**Screening crystals of four elements for a target minimum direct gap**

The target is a minimum direct gap of 4.612 eV, within 0.100 eV. There are 12 crystals of four elements to choose from. Each is calculated in turn with HSE06 in VASP. These calculations start from structures relaxed with a different method, r2SCAN.

All candidates have a known mean atomic mass. The table gives these values.

```
candidate    structure  mean atomic mass (u)
Y2AlGa3N6           Cm                  41.5
Mg3Zn3Te5S        P3m1                  78.3
Y3Ta2Al3O14         C2                  42.4
Zn2CdSeS2         P3m1                  64.4
Si2GeSnO8         Immm                  31.3
YAlIn2N4           I-4                  50.2
GaInTeSe          Ima2                  97.8
BeAl2SiAs4       I-42m                  48.8
Ca2Cu2AsP        P-6m2                  52.2
Li2CdGeTe4       I-42m                  88.7
Ti2SiGeO8         Imm2                  27.0
LaNb2AlO8           Cm                  40.0
```

Earlier results for crystals of four elements show a trend. Those with a higher mean atomic mass mostly have a smaller minimum direct gap. We use this to guide the choice.

1. For GaInTeSe, the first candidate, the calculated minimum direct gap is 0.930 eV.
2. The result is below the target. The next choice is LaNb2AlO8, with a lower mean atomic mass of 40.0 u. It gives 4.619 eV.

The value fits the target within the tolerance. The search ends after two runs.